The search covers 11 crystals of space group P6/mmm. The goal is a shear modulus within 8.0 GPa of 105.5 GPa, computed with r2SCAN in the unnamed code for one candidate after another. The table lists the mean nearest-neighbour distance of each candidate, taken from earlier calculations.

| candidate | mean nearest-neighbour distance (Å) |
|---|---|
| WO3 | 1.90 |
| LaRu3B2 | 2.34 |
| Mn3CdGe2 | 2.55 |
| CaPd5 | 2.73 |
| LaCu2 | 2.70 |
| HfNbB4 | 2.03 |
| LiMgC12 | 1.57 |
| Ti | 2.70 |
| ThAg2 | 2.97 |
| TaB2 | 2.00 |
| TiNbB4 | 1.98 |

Earlier results for crystals of space group P6/mmm show that those with a larger mean nearest-neighbour distance mostly have a lower shear modulus. This guides the choice.

1. For ThAg2, the first candidate, the calculated shear modulus is 37.0 GPa.
2. The result lies below the target. A crystal with a smaller mean nearest-neighbour distance comes next, Mn3CdGe2 (2.55 Å), and gives 43.6 GPa.
3. Since the value falls short of the target, we pick HfNbB4, with a smaller mean nearest-neighbour distance of 2.03 Å. Its result is 235.9 GPa.
4. A linear estimate from the last two results places the target near a mean nearest-neighbour distance of 2.38 Å. The closest candidate left is LaRu3B2, at 2.34 Å, which yields 102.1 GPa.

The result meets the target, so this crystal ends the search.